### Finding the pressure at which NbAl3 (I4/mmm) reaches a target basal-plane Drude plasma energy

Calculations with PBEsol in the unnamed code were used to determine the pressure at which NbAl3 (I4/mmm) attains a basal-plane Drude plasma energy of 1.66 eV, within 0.01 eV. Within this study, runs can be made at 0, 5, 10 and 15 GPa and at no other setting.

At 0 GPa, the initial calculation yields 1.61 eV.

5 GPa was tried next, because the first run, made at the end of the range of settings, gave a value that was too low and left candidates on one side only. It gave 1.66 eV.

No further settings were tried, as this value falls within the tolerance. The search thus required two runs.